The question here is at which strain along [001] under uniaxial stress the band gap of AlInSbP (Pmm2) reaches 0.38 eV, within 0.01 eV. We'll answer it with PBEsol+D3(BJ) calculations in SIESTA 5.4.2. We can only run it at -1.2, 0, +1.2 and +2.4 %, so those are the settings to pick from.

Our first run is at 0 %, and it comes out at 0.42 eV.

That's too high, and from one run we can't tell which way to go, so we try +2.4 %. It gives 0.34 eV.

From a straight line through the last two runs, the target should be around +1.2 %. We run at +1.2 %, the nearest available setting, and get 0.38 eV.

That's within the tolerance of the target, so we can stop here.